This section asks which of 12 crystals that contain tin reaches a longitudinal speed of sound of 5.2 km/s, to within 0.1 km/s. Candidates are calculated one by one with CHGNet 0.3.0 in the chgnet package. For each candidate, the volume per atom is available from earlier calculations. The table that follows gives these values.

```
candidate                  volume per atom (Å³)
Pt3Sn (Cu3Au type)                         16.8
ZnSnPF (P4/mmm)                            19.1
SnSO (P2_13)                               16.2
SnSe (rock salt)                           27.8
CsSnF3 (cubic perovskite)                  21.6
BaSnO3 (cubic perovskite)                  14.7
Mg2Sn (antifluorite)                       26.4
Fe3Sn (Cu3Au type)                         13.9
IrSn2 (fluorite)                           22.0
SnO2 (P4_2/mnm)                            12.6
SrSnO3 (cubic perovskite)                  13.9
SnO2 (rutile)                              12.6
```

The choice of candidates rests on earlier results for crystals that contain tin. In these, the longitudinal speed of sound is mostly lower where the volume per atom is larger.

Beginning with Mg2Sn, the calculated longitudinal speed of sound is 3.5 km/s. A result that is too low calls for a smaller volume per atom. The candidate ZnSnPF has 19.1 Å³. It yields 4.5 km/s. Being below the target, this calls for a candidate with a smaller volume per atom. Pt3Sn, at 16.8 Å³, gives 3.8 km/s. The result for Pt3Sn moved away from the target, against the rule of thumb. The volume per atom is therefore not all that counts. Since the result is too low, SnO2 (P4_2/mnm) is chosen next for its smaller volume per atom of 12.6 Å³. It yields 5.8 km/s. Since the result is too high, BaSnO3 is chosen next for its larger volume per atom of 14.7 Å³. It yields 5.3 km/s. The target is reached with BaSnO3, which gives 5.3 km/s, after five runs.